Which of these 10 crystals of three elements reaches a minimum direct gap of 0.9 eV, within 0.2 eV? Candidates are calculated singly with G0W0@PBE in VASP 6.6.1. A separate method, PBEsol, was used to relax the structures first. For each candidate, the mean atomic mass is given:

```
candidate,mean atomic mass (u)
LaYO3 (P-6m2),55.16
ZrTiS4 (I-4),44.56
RbAuSe (Cmcm),120.47
AlPO4 (I-4),20.33
K2PtF6 (P-3m1),43.03
K2PtC2 (P-3m1),59.46
TiSiC2 (P3m1),24.99
CsSnI3 (cubic perovskite),126.46
TiGeO4 (I-4m2),30.75
LaTaO4 (I-4m2),63.98
```

For crystals of three elements, earlier results show that those with a higher mean atomic mass mostly have a smaller minimum direct gap, so the choice follows mean atomic mass.

1. The search begins with ZrTiS4, giving 3.2 eV.
2. This is too high, so a crystal with a higher mean atomic mass comes next: K2PtC2, with a mean atomic mass of 59.46 u. It gives 1.4 eV.
3. Linear estimate from the last two results: a mean atomic mass of about 63.60 u. The closest remaining candidate is LaTaO4, at 63.98 u. It gives 4.4 eV.
4. Against the rule of thumb, LaTaO4 lands further from the target. Clearly mean atomic mass alone does not decide, and we continue. Since the value is too high, RbAuSe follows, its mean atomic mass being higher at 120.47 u. It yields 3.2 eV.
5. Too high, so the next pick has a higher mean atomic mass: CsSnI3, 126.46 u, giving 0.8 eV.

This is the crystal sought, found after five runs.